### Finding the strain along [110] under uniaxial stress that gives MgSiP2 (I-42d) a chosen transverse strain

The goal here is to find the strain along [110] under uniaxial stress at which MgSiP2 (I-42d) has a transverse strain of −0.824 %, within 0.080 %. We answer this with PBEsol, using the unnamed plane-wave code. The set of allowed settings is limited to -2, -1, +1 and +2 %.

We start at −2 %. This gives 0.799 %. To correct a value that is too high, we use the fact that a crystal that is stretched in one direction usually shrinks across it. This leads to +1 %, and the run gives −0.424 %. A linear estimate from the last two runs puts the target near +2.0 %. The nearest setting we can use is +2 %. It gives −0.866 %. This meets the tolerance, and the search finishes.